## Determination of the strain along [001] under uniaxial stress at which WMoN2 (Pmm2) attains a target mean nearest-neighbour distance

Calculations with PBEsol in VASP 6.6.1 were used to establish the strain along [001] under uniaxial stress at which WMoN2 (Pmm2) attained a mean nearest-neighbour distance of 2.162 Å, with a tolerance of 0.001 Å. The grid of settings comprised -3.6, -2.4, -1.2 and 0 % only.

A first calculation was made at -2.4 % and gave 2.156 Å.
The run so far had given a value that was too low. The next setting, 0 %, was taken on the side indicated because stretching a crystal usually moves its atoms apart. It yielded 2.162 Å.
With this result inside the tolerance, the search ended.